Which pressure gives AlBN2 (P-62m) a band gap of 2.206 eV, within 0.030 eV? Runs with LDA in CP2K settle it. Calculations can be done at 0, 1, 2 and 4 GPa and at no other setting.

The search starts at 0 GPa, with a result of 2.385 eV. Starting at the extreme setting left a value that is too high. Every remaining setting lies on one side. The next run uses 2 GPa and gives 2.077 eV.

The last two results, joined by a straight line, hit the target at about 1.2 GPa. A run at 1 GPa, the nearest setting, gives 2.222 eV. Close enough to the target. Search finished after three runs.